This search asks which of 9 films that contain oxygen reaches an ionisation energy of 4.77 eV, within 0.10 eV. We use PBE+D4 in CP2K 2026.2 and calculate one candidate at a time. Before starting, it helps to look at the band gap of the candidates, which earlier calculations have already provided.

| candidate | crystal structure | film | band gap (eV) |
|---|---|---|---|
| MgO(11-20) | P6_3/mmc | 5.2 Å | 2.859 |
| Bi2SeO2(101) | I4/mmm | 7.5 Å | 1.720 |
| SiO2(001) | rutile | 5.4 Å | 4.484 |
| CaSO4(110) | F-43m | 6.0 Å | 5.011 |
| Bi2TeO2(101) | I4/mmm | 3.8 Å | 0.967 |
| KBrO3(11-20) | R3m | 8.9 Å | 3.787 |
| ZnO(10-10) | – | 8 Å, O at the surface | 1.001 |
| Li2In2S3O(11-20) | – | 8 Å, O at the surface | 2.281 |
| Al2O3(0001) | R-3c | 4.3 Å | 3.574 |

Among films that contain oxygen, earlier results show that the ionisation energy is mostly higher when the band gap is larger. This guided which candidate we tried.

We start with Li2In2S3O(11-20). Its ionisation energy is 5.79 eV. The result is above the target. Following the rule of thumb, we turn to a smaller band gap and try ZnO(10-10) (1.001 eV), which gives 5.89 eV. With ZnO(10-10), the value went the wrong way, contrary to what the rule of thumb suggests. Evidently the band gap alone does not decide the outcome. We carry on. Since we are above the target, we look for a smaller band gap. For Bi2TeO2(101) it is 0.967 eV, and the result is 4.76 eV. That matches the target of 4.77 eV, and so this crystal is the one sought. The search took three runs in total.